# Setting the minimum direct gap of Al3In2As3P2 (Cm) by means of the strain along [001] under uniaxial stress

I searched for the strain along [001] under uniaxial stress at which the calculated minimum direct gap of Al3In2As3P2 (Cm) equals 1.09 eV within 0.01 eV. All runs used PBE in VASP 6.6.1. I could run the calculations only at the following settings: 0, +0.8, +1.6 and +2.4 %.

The first run, at +2.4 %, gave 0.90 eV. Since the first result, taken at the outermost setting, was too low, only one direction was left to explore. The next run used +0.8 % and returned 1.03 eV. A linear estimate from the last two results puts the target near +0.06 %. I used the closest available setting, 0 %, which gave 1.09 eV. This is within the tolerance, so the search ended there after three runs.